To find the biaxial strain in the (0001) plane that brings the band gap of HfSnSe3S (P3m1) to 0.542 eV within 0.020 eV, runs with r2SCAN+D3(BJ) in VASP are made at several settings. Runs could be performed at -2, -1, 0, +1 and +2 % and at no other settings.

At 0 %, the first run yields 0.633 eV. Too high as it stands, the result leaves the direction open, so the next run is placed at +1 %. It gives 0.726 eV. A straight line through the last two runs reaches the target at about -1.0 %. The nearest available setting is -1 %, which gives 0.532 eV. That result is within the tolerance, and no further runs were needed.